The aim was to find, among 9 films with (010) faces, a crystal whose electron affinity is 3.6 eV to within 0.1 eV. Each candidate was calculated separately using r2SCAN in VASP 6.6.1.

For each candidate, the band gap from earlier calculations is as follows.

| candidate | crystal structure | film | band gap (eV) |
|---|---|---|---|
| Sn2Te5(010) | C2/m | 8.6 Å | 0.8 |
| ZrHfO4(010) | Pc | 10.5 Å | 4.5 |
| In5Sb2AsP2(010) | Cm | 8.7 Å | 1.3 |
| Al3Ga3Sb2As4(010) | Cm | 18.8 Å | 0.8 |
| Al2InSb2As(010) | Cm | 8.7 Å | 1.2 |
| Cu2GeSe3(010) | Cc | 17.9 Å | 0.3 |
| LiBO2(010) | P2_1/c | 6.6 Å | 6.0 |
| V2O5(010) | Pmmn | 17.5 Å | 1.2 |
| Al2InSb3(010) | Imm2 | 6.7 Å | 0.2 |

The choice of the next candidate is guided by earlier results for films with (010) faces, in which a larger band gap mostly coincided with a smaller electron affinity. For the first candidate, V2O5(010), the electron affinity comes out as 5.7 eV. That is too high, so the next candidate should have a larger band gap: ZrHfO4(010), at 4.5 eV. It gave 3.0 eV. The value is too low. Moving to a smaller band gap, the next candidate was In5Sb2AsP2(010), with 1.3 eV, and it gave 3.8 eV. After three runs, the search has not found a suitable crystal. The results and the guiding rule place the wanted band gap between 1.3 eV and 4.5 eV, yet no candidate left to try lies in that interval. The nearest value came from In5Sb2AsP2(010), with 3.8 eV.